We search for the share of Ta replaced by V that brings the density of states near the Fermi level of TaB (Cmcm) to 0.284 states/eV per atom within 0.005 states/eV per atom, using PBEsol in VASP. Runs are available at 0, 25, 50, 75 and 100 % and at no other setting.

We start at 100 % and obtain 0.324 states/eV per atom. The opening run at the edge of the range returns a value above the target. That leaves settings on one side only, and 50 % comes next, with a result of 0.282 states/eV per atom.

This is within the tolerance, so the search ends. Exactly 0.284 states/eV per atom would follow, by interpolation between the runs, at about 52.4 %.